At which pressure does FeS2 (Pnnm) attain a volume per atom of 11.994 Å³, within 0.050 Å³? LDA calculations in GPAW address this. Runs are available at 0, 5, 10 and 15 GPa and at no intermediate values.

We start at 0 GPa and obtain 12.724 Å³.

At this stage the result is too high. It is known that pressure lowers the volume per atom. The search therefore moves to 10 GPa, which yields 12.130 Å³.

Moving further in the same direction, we run at 15 GPa and obtain 11.883 Å³.

Although the target of 11.994 Å³ falls between the results for 10 GPa and 15 GPa, neither neighbouring setting is within the tolerance. The nearest result, 11.883 Å³, comes from 15 GPa. Interpolating linearly gives an estimate of about 12.8 GPa.